# The pressure at which Sc5In2N7 (I4/mmm) reaches a given volume per atom

Using PBEsol in SIESTA, we look for the pressure that gives Sc5In2N7 (I4/mmm) a volume per atom of 11.22 Å³, within 0.02 Å³. Only a discrete set of settings can be examined here, namely 0, 3, 6 and 9 GPa.

Starting at 0 GPa, we find 11.71 Å³. It helps here to recall that pressure lowers the volume per atom. The value obtained so far is too high, so the next run uses 6 GPa, on the side this indicates, and yields 11.38 Å³.

Drawing a straight line through the last two results, we expect the target at about 8.9 GPa. The closest setting we can use is 9 GPa. It gives 11.23 Å³. This lies within the tolerance of the target, so the search ends after three runs.